# Crystals of space group Cm: search by mean nearest-neighbour distance

We search 15 crystals of space group Cm for one with a mean nearest-neighbour distance of 1.71 Å, within 0.03 Å, and calculate each candidate in turn with MACE-MPA-0 in MACE. We start from the mean atomic mass, already known for all candidates:

| candidate | mean atomic mass (u) |
|---|---|
| GaIn2N3 | 56.90 |
| MnZnSeS | 57.84 |
| GdGa2InO6 | 50.75 |
| Al2Cd3SnO8 | 45.56 |
| MgSnO3 | 38.20 |
| Co3NiRuSi10 | 41.16 |
| Si5GePb2 | 78.43 |
| Ge2Sb2Se5 | 87.07 |
| Zr3Ti3MoN7 | 43.66 |
| ZrSi2SnSO7 | 34.18 |
| AlInP2 | 50.94 |
| ZrHf4Ti3O4 | 84.40 |
| CdCu2SnSeS3 | 66.67 |
| SiGeN2O | 28.95 |
| SrZr2PbO6 | 57.33 |

For crystals of space group Cm, earlier results link a higher mean atomic mass to a larger mean nearest-neighbour distance in most cases, and we pick candidates accordingly.

First comes Zr3Ti3MoN7, with a result of 2.15 Å. Too high, so we pick SiGeN2O, with a lower mean atomic mass of 28.95 u, and get 1.72 Å. SiGeN2O gives 1.72 Å and so meets the target of 1.71 Å.